# Density of TaPtSnS6 (P3m1) as a function of pressure

We search for the pressure that brings the density of TaPtSnS6 (P3m1) to 6.400 g/cm³ within 0.020 g/cm³, using rev-vdW-DF2 in VASP. The setup permits calculations at 0, 1, 2 and 3 GPa and at no other settings.

The first run, at 0 GPa, gives 6.217 g/cm³.

The current result is too low, and pressure raises the density. The search therefore tries 2 GPa next and obtains 6.532 g/cm³.

A straight line through the last two runs reaches the target at about 1.2 GPa. The nearest available setting is 1 GPa, which gives 6.391 g/cm³.

The result lies within the tolerance, which ends the search after three runs.